Finding the biaxial strain in the (0001) plane that gives Sc4InN5 (R-3m) a chosen strain normal to the plane

For Sc4InN5 (R-3m), we need the biaxial strain in the (0001) plane at which its strain normal to the plane comes to 0.743 % within 0.080 %. We find it with MACE-MPA-0 runs in MACE 0.3.16. The available settings are -1.6, -0.8, +0.8 and +1.6 %, and runs are limited to these.

A first run at -0.8 % returns 0.395 %. Next comes -1.6 %, chosen because a crystal that is stretched in a plane usually gets thinner across it and the value so far is too low. This run gives 0.797 %. This lies within the tolerance of the target, so the search ends after two runs. For exactly 0.743 %, interpolation between runs suggests about -1.493 %.